## Setting the density of Bi2Sb2Se3S3 (R3m) through the pressure

Take Bi2Sb2Se3S3 (R3m). We change its pressure until the density is 6.69 g/cm³, within 0.03 g/cm³. The calculations are PBE+D3(BJ), done in VASP. Nothing between the listed points is computed. The available settings are 0, 1, 2, 3 and 4 GPa.

Start with 0 GPa. The value comes out at 6.38 g/cm³.

Right now we are too low. From physics, pressure raises the density. So the next run should use 2 GPa. That run gives 6.68 g/cm³.

That is close enough to the target. The search took two runs.